Which of 10 crystals that contain cadmium has a minimum direct gap of 0.739 eV, within 0.030 eV? We calculate the minimum direct gap one candidate at a time with LDA in CP2K. All crystal structures had been relaxed with PBE prior to these calculations. Known values of mean atomic mass for all candidates are given below.

| candidate | structure | mean atomic mass (u) |
|---|---|---|
| MgZn2CdO4 | P3m1 | 41 |
| ZnCdHgS3 | P3m1 | 79 |
| ZnCdGe2O4 | Pm | 48 |
| Mg3Zn4CdO8 | Pm | 36 |
| Cd5Te3Se2 | Cm | 110 |
| MgZn2CdO4 | Pm | 41 |
| Zn4CdSnO6 | Cm | 49 |
| Zn2Cd4Se3S3 | P3m1 | 76 |
| Ca2ZnCdO4 | Pm | 40 |
| Mg2Zn2CdO5 | R3m | 37 |

Guided by earlier results, in which crystals that contain cadmium with a higher mean atomic mass mostly show a smaller minimum direct gap, the search proceeds accordingly.

MgZn2CdO4 (P3m1) is tried first, with a minimum direct gap of 0.310 eV. Too low. A lower mean atomic mass is needed, so Mg3Zn4CdO8 (mean atomic mass 36 u) is calculated, giving 1.047 eV. A linear estimate places the target near a mean atomic mass of 38 u. The closest remaining candidate, Mg2Zn2CdO5 at 37 u, yields 0.568 eV. No untried candidate has a mean atomic mass between 36 u and 37 u, the interval implied by the results so far and by the rule guiding the search. The search therefore ends without a match. The closest result is 0.568 eV, for Mg2Zn2CdO5.